Using PET-OMat-S+D3(BJ) in UPET, we calculated the density for one candidate at a time in order to find which of 15 crystals that contain silicon reaches 4.3 g/cm³ within 0.2 g/cm³. The following table gives the known mean atomic mass of each candidate.

```
candidate         structure  mean atomic mass (u)
TiSi4C5                 R3m                 22.03
CdCu4HgSi2Se8            Pm                 78.45
Mg2Zn2SiGeO8             Cm                 29.15
GeSiC2                P-4m2                 31.18
Si2GeO6                C222                 24.98
MgCdCu4Si2Se8            Pm                 67.43
Mg2SiSnN4              Ama2                 31.43
CaMgSi                 Pnma                 30.82
Si3Ge3N8               Imm2                 29.59
CdSiBi2               I-42d                139.61
Y2Ni2SiTe               R3m                 75.15
TiPtSi         half-Heusler                 90.34
In2Si2O7               C2/m                 36.16
BeSiN2                I-42d                 16.28
CdCu2SiTe4              I-4                 97.25
```

In previous work on crystals that contain silicon, crystals with a higher mean atomic mass were found for the most part to have a higher density. This observation informed the order in which candidates were examined.

For the first candidate, CdSiBi2, the calculation gave 6.9 g/cm³.

The result lies above the target. The next candidate, TiPtSi, has a lower mean atomic mass (90.34 u) and gave 9.1 g/cm³.

Against expectation, TiPtSi took the value further from the target. The mean atomic mass therefore does not determine the outcome on its own, and the search proceeded. With the result above the target, the search moved to BeSiN2, whose mean atomic mass is lower at 16.28 u, and obtained 3.3 g/cm³.

A linear estimate based on the two latest results puts the target near a mean atomic mass of 29.05 u. The nearest remaining candidate is Mg2Zn2SiGeO8, with 29.15 u, which yielded 4.2 g/cm³.

As the value lies within the tolerance, this is the crystal sought, found after four runs.